Target: a density of 6.706 g/cm³ ± 0.020 g/cm³ for NbMoTeSe3 (P3m1). Setting varied: biaxial strain in the (0001) plane. Method: r2SCAN+D3(BJ) in VASP. Runs are available only at -1, 0, +1 and +2 %.

The search starts at 0 %, where the value is 6.821 g/cm³. The current value is too high, and stretching a crystal usually lowers its density. This points to +2 % as the next setting. It gives 6.604 g/cm³. A linear estimate from the last two runs puts the target near +1.1 %. The closest setting available is +1 %, and it yields 6.710 g/cm³. The search is complete after three runs, since this value is within the tolerance.